Target shortest interatomic distance of Al2O3 (corundum) and the corresponding biaxial strain in the plane normal to [001]

A shortest interatomic distance of 1.892 Å, within 0.002 Å, was sought for Al2O3 (corundum) by varying the biaxial strain in the plane normal to [001]. All runs were performed with PBE in the unnamed code. Runs are restricted to the settings 0, +1.5, +2.25 and +3 %.

The search was begun at 0 %, where 1.874 Å was obtained.
The result up to this point was too low. This, together with the fact that stretching a crystal usually moves its atoms apart, led to +1.5 % being calculated next, and 1.892 Å was obtained.
The search was concluded at +1.5 %, where 1.892 Å meets the target, after two runs.